Which biaxial strain in the (001) plane gives ZnWO4 (P2/c) an effective electron mass of 1.40 mₑ, within 0.01 mₑ? We answer this with PBE calculations in VASP. The answer has to come from a fixed set of settings, because runs are possible only at -0.5, 0, +0.5 and +1 %.

We start with 0 % and obtain 1.33 mₑ. The value lies below the target. A single run gives no direction, so we add a second run at −0.5 %, which gives 1.40 mₑ. That value lies close enough to the target, 1.40 mₑ, and we stop after two runs.